In this example, the share of K replaced by Cs is sought at which the volume per atom of K2PO3F (Pnma) reaches 20.8 Å³, within 0.2 Å³. The question is answered by calculations with r2SCAN in VASP 6.6.1. Runs are restricted to a fixed set of settings, namely 0, 25, 50, 75 and 100 %.

First, the calculation is run at 75 %, giving 19.6 Å³. This value is too low. From a single run it cannot be told in which direction to go, so a second run is made at 50 %. It gives 18.3 Å³. A linear estimate from the last two runs puts the target at about 98 %. Since the nearest setting that can be used is 100 %, the next run is made there. It gives 20.9 Å³. The target is therefore met within the tolerance, and the search ends here after three runs.